The aim is to establish the biaxial strain in the (0001) plane for which the in-plane stress of GeBi2Te4 (R3m) lies within 0.200 GPa of -2.107 GPa. To this end, runs at several settings were made with rVV10 in the unnamed plane-wave code. Only the settings -3, -1.5, +1.5 and +3 % are accessible to calculation.

The search begins at +1.5 %, where the value obtained is 0.893 GPa. The value obtained so far is too high. Since more stretching needs more tensile stress, the next run is made at -1.5 %, which gives -0.973 GPa. A straight line through the last two runs reaches the target at about -3.3 %. The nearest available setting is -3 %, which gives -2.034 GPa. This value lies within the tolerance, so no further runs are needed.